At which strain along [0001] under uniaxial stress does the volume per atom of AlAs (wurtzite) come to 23.240 Å³, within 0.030 Å³? We answer this with calculations using PBEsol+D3 in SIESTA. We restrict the calculations to the settings -2, -1, 0, +1 and +2 %, since the setup admits no others.

At 0 %, the first calculation yields 22.942 Å³.

So far the value is too low. We know that stretching a crystal usually gives it more volume. The next run therefore uses +1 % and returns 23.080 Å³.

A straight line through the two latest runs points to about +2.2 %. The closest available setting, +2 %, returns 23.220 Å³.

That meets the tolerance, so no further run is needed.